We want the strain along [100] under uniaxial stress that brings the transverse strain of SrCuTeF (P4/nmm) to 0.680 %. A deviation of up to 0.090 % is accepted. The runs use CHGNet 0.3.0, in the chgnet package. Only a fixed set of settings is allowed: -2.4, -1.2, +1.2 and +2.4 %.

The first run is at −1.2 %. It gives 0.444 %.

The current value is too low. It is known that a crystal that is stretched in one direction usually shrinks across it. This points towards −2.4 %, which gives 0.892 %. Here no setting is good enough. The target, 0.680 %, lies between the results for −2.4 % and −1.2 %, which are neighbours. Both are outside the tolerance. Of the two, −2.4 % comes closest with 0.892 %. Interpolating linearly, the target would be reached at about −1.8 %.